Our aim was to locate the volume per atom at which Y (bcc) has a pressure of -1.6 GPa, allowing a deviation of 0.4 GPa, and we did this through a series of revPBE calculations in the unnamed plane-wave code. Only the settings 31.364, 32.728, 35.455, 36.819 and 38.183 Å³ were available for runs, and no values between them have been computed.

At 31.364 Å³, the first calculation returned 3.5 GPa.

Since a smaller volume means a higher pressure, and the value found so far was too high, the search shifted to 32.728 Å³, where the result was 1.6 GPa.

Drawing a straight line through the two most recent results puts the target near 35.0 Å³. We therefore chose 35.455 Å³, which is as close as the settings allow, and found -1.4 GPa.

That is close enough to the target of -1.6 GPa, and no further runs were needed.